For Hf2TiO6 (P-3m1), the question is which pressure gives a mean nearest-neighbour distance of 2.0704 Å, to within 0.0020 Å. It is answered with PBEsol calculations in VASP. Only the following settings can be calculated: 0, 5, 10, 15 and 20 GPa.

A first run at 0 GPa yields 2.1037 Å. Because pressure usually brings the atoms closer together, a value that is too high points towards 5 GPa. That setting yields 2.0919 Å. The straight line through the two most recent runs meets the target at about 14.1 GPa. At 15 GPa, the nearest setting, the result is 2.0705 Å. That meets the target of 2.0704 Å within the tolerance, and the search stops after three runs.